At which biaxial strain in the (001) plane does the density of FeCoNi2 (Pmm2) come to 9.19 g/cm³, within 0.01 g/cm³? Calculations with PBEsol in Quantum ESPRESSO 7.5 are used to answer this. Calculations are available only at the following settings: -3, -2, -1 and 0 %.

A first calculation at 0 % gives 9.11 g/cm³. It is known that stretching a crystal usually lowers its density. With the current value too low, the next run therefore uses −1 % and returns 9.19 g/cm³. That is close enough to 9.19 g/cm³, and no further runs are made. In total two runs were needed.